The search looks among 9 crystals that contain manganese for one with a density of states near the Fermi level of 0.99 states/eV per atom, to within 0.02 states/eV per atom. Candidates are calculated one after the other with LDA in FLEUR MaX-R8.1. The crystal structures had been relaxed with r2SCAN before these calculations. The candidates and their known mean atomic mass are as follows:

```
candidate    structure  mean atomic mass (u)
MnNi4Ge3         Im-3m                 63.45
Mn2B            I4/mcm                 40.23
MnFeBi           P-62m                106.59
MnFeAs           P-62m                 61.90
MnTe       zinc blende                 91.27
MnFeNiPd          P4mm                 68.97
Ba2MnMoO6        Fm-3m                 52.15
MnCoPtGe         F-43m                 95.40
MnFeBi2O6          R-3                 62.47
```

Earlier results for crystals that contain manganese show that those with a higher mean atomic mass mostly have a higher density of states near the Fermi level. This guides the choice of the next candidate.

The first candidate is Mn2B, with a density of states near the Fermi level of 0.82 states/eV per atom.

Since the value is too low, the search turns to a higher mean atomic mass, choosing Ba2MnMoO6 (52.15 u). It gives 0.28 states/eV per atom.

The result for Ba2MnMoO6 does not follow the rule of thumb and lies further from the target. Other factors besides the mean atomic mass play a part, and the search goes on. Since the value is too low, the search turns to a higher mean atomic mass, choosing MnFeBi (106.59 u). It gives 0.99 states/eV per atom.

With this result the target is met, and the search among the crystals is complete.